This section determines the pressure at which Zn2Cu4GeSnSe8 (C2) has a volume per atom of 21.944 Å³, to within 0.020 Å³, using PBEsol calculations in VASP. Only a fixed set of settings could be run, namely 0, 0.5, 1 and 1.5 GPa.

I began at 0 GPa, which gave 22.095 Å³. It is known that pressure lowers the volume per atom. Because the current value was too high, this pointed to 1 GPa as the next setting, and the run there gave 21.782 Å³.

From a straight line through the previous two runs, I estimated about 0.48 GPa. The nearest setting available was 0.5 GPa, where the value came out as 21.939 Å³. This is within the tolerance, so the search ended there after three runs.